### Search among crystals with the wurtzite structure for a target minimum optical phonon frequency

Among 15 crystals with the wurtzite structure, the one with a minimum optical phonon frequency of 257.02 cm⁻¹, within 8.00 cm⁻¹, is sought. The minimum optical phonon frequency is calculated with PBE in GPAW 26.7.0 for one candidate at a time.

Known values of the mean atomic mass for the candidates are collected in the table below.

```
candidate  mean atomic mass (u)
MgTe                      75.95
GaAs                      72.32
SiC                       20.05
HgS                      116.33
CuBr                      71.72
InN                       64.41
InP                       72.90
AgCl                      71.66
CdSe                      95.69
BeTe                      68.31
AlSb                      74.37
BP                        20.89
ZnSe                      72.18
AlN                       20.49
GaSb                      95.74
```

Candidates are selected using a trend found in earlier results for crystals with the wurtzite structure: those with a higher mean atomic mass mostly have a lower minimum optical phonon frequency. The calculation of AlN is carried out first and gives 235.01 cm⁻¹. This result is below the target, so a crystal with a lower mean atomic mass is taken next: SiC, whose mean atomic mass is 20.05 u. It gives 255.56 cm⁻¹. This crystal is therefore accepted as the one looked for, and the search is concluded.